### Finding the pressure that gives Pt3Sn (Cu3Au type) a target density

The question is at which pressure the density of Pt3Sn (Cu3Au type) reaches 18.40 g/cm³, within 0.04 g/cm³. I answered it with PBEsol calculations in VASP. For this one, runs can be done at 0, 3, 6, 9 and 12 GPa and nowhere in between.

The first run, at 0 GPa, gives 18.18 g/cm³.
At this point the result is too low. The physics helps here: pressure raises the density. So 3 GPa is the sensible next step, and it returns 18.41 g/cm³.
That meets the target within the tolerance, and the search ends here.
Between the runs, 18.40 g/cm³ itself would be hit at around 2.87 GPa.